To find the thickness of a film with (0001) faces at which Ga2O3 (R-3c) has a minimum direct gap of 2.81 eV, within 0.01 eV, a series of PBEsol calculations was run in SIESTA. Only the settings 6.7, 9, 11.2 and 13.5 Å were available for the runs.

A first calculation at 6.7 Å returns 3.24 eV. The opening run sat at one end of the available settings, and the value it produced was too high. The remaining candidates all lie on one side, so 11.2 Å comes next. Its result is 2.84 eV. Moving on in the same direction, the next run at 13.5 Å yields 2.82 eV, as the previous step was not large enough. That value is close enough to the target of 2.81 eV, and no further runs are needed.

All runs are collected in the following table in the order in which they were carried out.

| thickness (Å) | minimum direct gap (eV) |
|---|---|
| 6.7 | 3.24 |
| 11.2 | 2.84 |
| 13.5 | 2.82 |